At what thickness of a film with (001) faces does the band gap of BeO (P4_2/mnm) come to 7.058 eV? A result within 0.020 eV is accepted, and each run is made with HSEsol in VASP. Prior to these calculations, each crystal structure was relaxed with PBEsol. The settings at which a calculation may be performed are restricted to 4, 6.7, 9.4 and 12.1 Å.

The first run, at 9.4 Å, gives 6.995 eV. This is too low, and from a single run the direction of the next step cannot be known. A second run is therefore made at 6.7 Å, giving 6.851 eV. The result moved away from the target. A run is therefore made on the other side, at 12.1 Å, and 7.045 eV is obtained. The target of 7.058 eV is thus met within the tolerance, and the search is complete after three runs.